For MoSe2 (single layer), we look for the share of Se replaced by S that brings the electron affinity to 4.07 eV, within 0.02 eV. Each run uses PBE in VASP. Here the calculations cover 0, 33.3, 66.7 and 100 % and no other settings.

Our first try is at 0 %, and it comes out at 3.87 eV. Starting at an end of the range, we get a value that is too low. That leaves one direction to search in. 33.3 % comes next and gives 3.96 eV. We take a linear estimate through the last two runs: about 74 %. The nearest available setting, 66.7 %, gives 4.08 eV. That falls inside the tolerance around the target, and we are done after three runs.